**Pressure and the change in volume per atom of ZrTiPb2O6 (P4/mmm): locating a target value**

The task is to find the pressure at which ZrTiPb2O6 (P4/mmm) has a change in volume per atom of −1.349 %. A deviation of 0.200 % is allowed. Each run is a calculation with MACE-MPA-0, done in MACE. A calculation is possible at 2.5, 5, 7.5 and 10 GPa, but at no other setting.

Start with 5 GPa. The calculation returns −2.804 %. The value is below the target. We do not yet know the direction. A second run at 7.5 GPa gives −4.071 %. Draw a straight line through the last two results. It meets the target near 2.1 GPa. We run at 2.5 GPa, the closest setting. The result is −1.451 %. This meets the target of −1.349 % within the tolerance. The search took three runs.